Setting the biaxial strain in the (001) plane for a target minimum direct gap in BP (zinc blende)

The task is to find the biaxial strain in the (001) plane at which BP (zinc blende) has a minimum direct gap of 3.14 eV, within 0.02 eV. Calculations with PBE, run in the unnamed code, provide the answer. The available runs cover 0, +0.75, +1.5 and +2.25 % and nothing in between.

Starting from +2.25 %, the calculation gives 3.03 eV.

The search began at one boundary of the settings, where the value proved too low. Moving to the only side left, it tries +1.5 % and finds 3.15 eV.

This lies close enough to the target to end the search.

Between the runs, interpolation puts the exact value of 3.14 eV at about +1.562 %.